Search over pressure for a target refractive index at 193 nm of TaS2 (R-3m)

I wanted to find the pressure at which the refractive index at 193 nm of TaS2 (R-3m) reaches 2.476, within 0.004, using rev-vdW-DF2 calculations in VASP 6.6.1. Calculations can be carried out at 0, 2, 4 and 6 GPa and at no other setting.

I started at 6 GPa and obtained 2.703.

Because the first result was too high at the extreme setting, only one side of the range is left to search. I took 4 GPa next and obtained 2.581.

A straight line through the last two runs reaches the target at about 2.3 GPa. The nearest available setting is 2 GPa, which gave 2.487.

The last step went the right way but not far enough, so I ran 0 GPa next. It gave 2.477.

The result lies within the tolerance of the target, so no further runs are needed.